The question is at which pressure the lattice parameter c of Ni3Sn2S2 (R-3m) reaches 12.8603 Å, within 0.0080 Å, and PBEsol calculations in the unnamed code are used to find it. We can run the calculation at 0, 2.5, 5 and 7.5 GPa and at no other setting.

Starting at 0 GPa, the calculation yields 13.0287 Å.

Because pressure usually shortens the lattice parameters, a result that is too high points toward 2.5 GPa. Running that setting gives 12.9662 Å.

Drawing a straight line through the two most recent points puts the target near 6.7 GPa, so the next run is at 7.5 GPa, the closest setting available, and it yields 12.8632 Å.

That falls within the tolerance, so no further runs are needed.